A search among crystals of space group Cmcm for a given mean nearest-neighbour distance

Among 17 crystals of space group Cmcm, a crystal is sought whose mean nearest-neighbour distance lies within 0.020 Å of 2.172 Å. The mean nearest-neighbour distance is obtained candidate by candidate from SevenNet-0+D3(BJ) calculations in SevenNet 0.13.0. The known values of mean atomic mass for the candidates are collected in the table below.

| candidate | mean atomic mass (u) |
|---|---|
| HfTe5 | 136 |
| RbKNiO2 | 43 |
| RbBF4 | 29 |
| AgBF4 | 32 |
| Li4GeS2O2 | 22 |
| NaBF4 | 18 |
| Li4GeO4 | 18 |
| La3NbO7 | 57 |
| NaPF4 | 22 |
| LiBF4 | 16 |
| K2SiO3 | 26 |
| Y3NbO7 | 43 |
| MgHf2O5 | 58 |
| MgTi2O5 | 25 |
| WO3 | 58 |
| MgZr2O5 | 36 |
| LaY2NbO7 | 47 |

Earlier results for crystals of space group Cmcm show that those with a higher mean atomic mass mostly have a larger mean nearest-neighbour distance, and this guides the choice of candidates.

The search started from Y3NbO7, for which the calculated mean nearest-neighbour distance is 2.103 Å.

Because the result is too low, a candidate with a higher mean atomic mass followed, namely LaY2NbO7 with 47 u. The calculated value is 2.115 Å.

The last result is too low, so a crystal with a higher mean atomic mass was taken next: La3NbO7, with a mean atomic mass of 57 u. It gave 2.168 Å.

This crystal is therefore the one sought, and the search is concluded after three runs.